Matching a required mean nearest-neighbour distance within crystals that contain niobium

The search covers 16 crystals that contain niobium, and ends when a candidate with a mean nearest-neighbour distance of 2.4480 Å, within 0.0300 Å, is found. Each LDA calculation is done in SIESTA.

For each candidate, the mean atomic mass is known in advance:

```
candidate   structure  mean atomic mass (u)
Ta3NbBr4N4       P3m1                  84.3
NbRhIr2        P4/mmm                 145.1
TaNbCN         Pmn2_1                  75.0
TaNbSi2        P4/mmm                  82.5
Ti2NbMoC4        Cmm2                  41.6
NbWS4              Cm                  67.5
TaNbAg2O6          R3                  58.6
TaNb3C4         Pm-3m                  63.5
YNbO4            Cmmm                  41.0
NbWSeS3          P3m1                  75.3
TiNbSi4          F222                  42.2
NbVC             P3m1                  52.0
TaNbC2         P4/mmm                  74.5
Nb3IrSi4           Pm                  72.9
Ta2NbMoC4        Cmm2                  74.8
NbPd2            Immm                 101.9
```

In earlier results for crystals that contain niobium, those with a higher mean atomic mass have mostly had a larger mean nearest-neighbour distance. This trend, which holds for crystals that contain niobium, is used to guide the choice.

NbPd2 is tried first and gives 2.7581 Å.

The value is above the target. The next candidate has a lower mean atomic mass: TaNb3C4, at 63.5 u, which gives 2.2132 Å.

Drawing a straight line through the two latest results gives a mean atomic mass of about 80.0 u. TaNbSi2, with 82.5 u, is the nearest of those remaining and gives 2.5333 Å.

On a linear estimate, the target corresponds to a mean atomic mass near 77.4 u. Among the remaining crystals NbWSeS3 is closest, at 75.3 u, and its result is 2.4446 Å.

This is the crystal that matches 2.4480 Å, so the search finishes here.